At which biaxial strain in the (001) plane does Au (fcc) attain a density of 19.401 g/cm³, within 0.007 g/cm³? EAM calculations in LAMMPS address this. The accessible settings are limited to -2.25, -1.5, -0.75 and 0 %.

Initially, at 0 %, the value is 19.263 g/cm³.

The value so far is too low. Since stretching a crystal usually lowers its density, the next run uses -1.5 % and gives 19.352 g/cm³.

Next comes -2.25 %, the setting closest to the linear estimate of about -2.33 %. It gives 19.405 g/cm³.

This lies within the tolerance of the target, so the search ends after three runs.

Below, the runs appear in the order in which they were made.

\begin{tabular}{lr}
\hline
strain (\%) & density (g/cm³) \\
\hline
0 & 19.263 \\
-1.5 & 19.352 \\
-2.25 & 19.405 \\
\hline
\end{tabular}